### MgWO4 (P2/c): finding the biaxial strain in the (010) plane that gives the wanted density

We want the density of MgWO4 (P2/c) to be 6.838 g/cm³, give or take 0.010 g/cm³. The setting we change is the biaxial strain in the (010) plane. Each run is a MACE-MPA-0+D3(BJ) calculation in MACE. Keep the available settings in mind. They are -3, -2, -1 and 0 %, and nothing in between.

The first try is at -1 %, and it gives 6.761 g/cm³. The last value was too low. Since stretching a crystal usually lowers its density, the right move is toward -3 %. The result there is 6.911 g/cm³. The linear estimate from the last two runs is about -2.0 %. The nearest setting is -2 %. There we get 6.837 g/cm³. That falls within the tolerance. We are done after three runs.